Using BLYP+D3 in SIESTA 5.4.2, we search for the biaxial strain in the (001) plane at which the band gap of ZnTe (zinc blende) equals 1.02 eV to within 0.02 eV. The only settings at which we can run the calculation are -1.2, 0, +1.2 and +2.4 %.

The search opens with a run at +2.4 %, which gives 0.86 eV. The first run was made at one end of the range of settings, and its value came out too low. Only settings on one side of it are left to try, so we turn next to 0 %, which gives 1.06 eV. We know now that the target lies between the values at 0 % and +2.4 %. A run at +1.2 %, in between, gives 0.96 eV. No available setting meets the target of 1.02 eV. It lies between the results for 0 % and +1.2 %, which are neighbours, but both miss the tolerance. Of these, 0 % comes closest with 1.06 eV, and linear interpolation places the target at about +0.5 %.